Target: an effective electron mass of 1.62 mₑ, within 0.04 mₑ, among 12 crystals that contain zirconium. Each candidate is calculated in turn using mBJ in VASP 6.6.1. Before the calculations, the structures were relaxed using PBEsol.

For each candidate, the band gap from earlier calculations is as follows.

```
candidate    structure  band gap (eV)
ZrHgCO            P3m1           1.41
SrZrAl2O6        I-42m           3.88
ZrHfSiPbO8       I-4m2           3.41
Zr2HfSiO8        P-4m2           3.24
Mg2ZrSnO6        Fm-3m           3.23
SrCaZr2O6         Amm2           4.58
Zr3Hf2O10       I4/mmm           4.69
BaZr2PbO6           Cm           4.36
ZrSi2GeN4O2         P1           4.32
Zr2GeO6             C2           5.45
ZrSnPb2O6         I4mm           3.39
Sr3ZrTi2O9       P-3m1           3.24
```

For crystals that contain zirconium, earlier data link a larger band gap to a larger effective electron mass in most cases, and this steers the selection. A first calculation, for SrZrAl2O6, gives 1.41 mₑ. As the value is below the target, ZrSi2GeN4O2 is chosen next for its larger band gap of 4.32 eV. It yields 1.61 mₑ. The search ends with this crystal, which meets the target after two runs.